Which of 10 crystals that contain lithium has a band gap of 3.75 eV, to within 0.20 eV? The band gap is obtained candidate by candidate from optB88-vdW calculations in SIESTA 5.4.2.

For each candidate, the mean atomic mass is available in advance:

| candidate | mean atomic mass (u) |
|---|---|
| Li2WO4 (spinel) | 37 |
| LiBiO3 (R-3) | 53 |
| LiI (wurtzite) | 67 |
| NaLi2Bi3S6 (C2/m) | 71 |
| LiLaH2F2 (R3m) | 31 |
| Li2GaAu (F-43m) | 70 |
| Li2GaRh (F-43m) | 47 |
| LiNbO3 (R-3) | 30 |
| LiCl (rock salt) | 21 |
| LiLaZn4Ge4 (P4mm) | 70 |

In earlier work on crystals that contain lithium, crystals with a higher mean atomic mass were mostly found to have a smaller band gap. The search uses this tendency to select candidates.

The search begins with LiLaH2F2, whose band gap comes out as 2.55 eV.

The value lies below the target. The search therefore moves to LiCl, with a lower mean atomic mass of 21 u, and obtains 6.43 eV.

A linear estimate from the last two results puts the target near a mean atomic mass of 28 u. The nearest remaining candidate is LiNbO3, at 30 u, which yields 3.77 eV.

This crystal thus meets the target of 3.75 eV within the tolerance and ends the search after three runs.